**Selecting, from crystals of two elements, a crystal of given Debye temperature**

The question considered here is which of 11 crystals of two elements reaches a Debye temperature of 926 K to within 30 K. Calculations in VASP with LDA address it, candidate by candidate. Values of the mean atomic mass, available beforehand for every candidate, are collected in the table below.

```
candidate             mean atomic mass (u)
NbAs (I4_1md)                        83.91
SiC (P6_3mc)                         20.05
AlN (wurtzite)                       20.49
TiC (rock salt)                      29.94
HfC (rock salt)                      95.25
Cd2C (antifluorite)                  78.94
Na2Se (antifluorite)                 41.65
YRh (CsCl type)                      95.91
Cd2Ge (antifluorite)                 99.15
NiAg (WC type)                       83.28
HfIr3 (Cu3Au type)                  188.79
```

In selecting candidates, use is made of the observation, based on earlier results for crystals of two elements, that a higher mean atomic mass is mostly associated with a lower Debye temperature.

1. The calculation for Cd2C, taken first, gives 301 K.
2. This value is too low, so a crystal with a lower mean atomic mass is considered next: SiC, whose mean atomic mass is 20.05 u. It gives 1158 K.
3. A straight line through the last two results places the target at a mean atomic mass of about 35.99 u. Of the remaining candidates, Na2Se comes nearest, with 41.65 u, and it gives 277 K.
4. The straight line defined by the last two results reaches the target at a mean atomic mass of approximately 25.74 u. The next calculation is therefore made for TiC, whose mean atomic mass of 29.94 u is closest, and gives 954 K.

This crystal is therefore the one that was sought, and the search ends after four runs.